For GaInBi2 (R3m), the biaxial strain in the (0001) plane giving a strain normal to the plane of -0.59 % within 0.10 % is located with LDA calculations in SIESTA. The accessible settings are limited to -1.6, -0.8, +0.8 and +1.6 %.

We start at +1.6 %, which gives -1.14 %. As a crystal that is stretched in a plane usually gets thinner across it and the result so far is too low, the search moves to +0.8 %, giving -0.57 %. The result matches the target of -0.59 % within tolerance, and no further runs are needed. Exactly -0.59 % corresponds, by interpolation between runs, to about +0.828 %.